On the choice of pressure for a given lattice parameter a of Ba2LaTaO6 (R-3)

The question addressed is which pressure brings the lattice parameter a of Ba2LaTaO6 (R-3) to 6.02 Å, within 0.01 Å. Answers are obtained from PET-OMAD-S calculations carried out in UPET. Within this study, a crystal can be evaluated at 0, 4, 8 and 16 GPa only.

The initial setting is 0 GPa. This gives 6.18 Å. The result up to this point is too high. Given that pressure usually shortens the lattice parameters, the setting 4 GPa is examined next. It gives 6.12 Å. A linear estimate from the two latest runs gives approximately 10.7 GPa. The nearest available setting is 8 GPa, where the result is 6.08 Å. A linear estimate from the last two runs places the target near 14.0 GPa. The closest setting available is 16 GPa, which yields 6.02 Å. This value satisfies the tolerance, and the search therefore ends.

The table that follows lists each of the runs described above, ordered as they were performed.

```
pressure (GPa)  a (Å)
0                6.18
4                6.12
8                6.08
16               6.02
```